Among 14 crystals of space group I-4, one with a band gap of 0.87 eV within 0.10 eV is sought. The calculations use RPBE in GPAW, one candidate at a time. All structures come from an earlier relaxation with PBEsol.

Each candidate comes with a known mean atomic mass, listed here.

```
candidate   mean atomic mass (u)
Hf2SiGeO8                   48.8
In2CdTe4                   121.8
MgCd4O5                     55.4
ZrSnSe4                     87.6
YPS4                        41.4
MgZn4O5                     36.6
SnSiO4                      35.1
HfSi5N8                     30.8
Ga2CuAgSe4                  78.3
SrCaTiPbO6                  47.9
Cd4HgTe5                   128.8
GaInCdTe4                  115.3
GaInTe5                    117.5
SiGeSn2O8                   38.8
```

For crystals of space group I-4, earlier results indicate that band gap mostly falls where mean atomic mass is higher. The search uses this to pick candidates.

Starting with SrCaTiPbO6, the calculation gives 1.86 eV.

Since the result is too high, ZrSnSe4 is chosen next for its higher mean atomic mass of 87.6 u, and it gives 0.85 eV.

This crystal is the one that was looked for, and the search ends here.